This search addresses the biaxial strain in the (001) plane at which GaN (zinc blende) attains a volume per atom of 11.60 Å³ (tolerance 0.03 Å³), using the unnamed code at the PBEsol level. The accessible settings were limited to -2.4, -1.2, 0, +1.2 and +2.4 %, and no intermediate values were considered.

An initial run at 0 % yields 11.38 Å³. The value obtained so far was too low. Since stretching a crystal usually gives it more volume, the search was moved to +1.2 %, where 11.50 Å³ was obtained. A linear estimate from the last two runs places the target near +2.2 %, so the closest available setting, +2.4 %, is used next and yields 11.61 Å³. The target of 11.60 Å³ is thus met within the tolerance, and no further runs were required.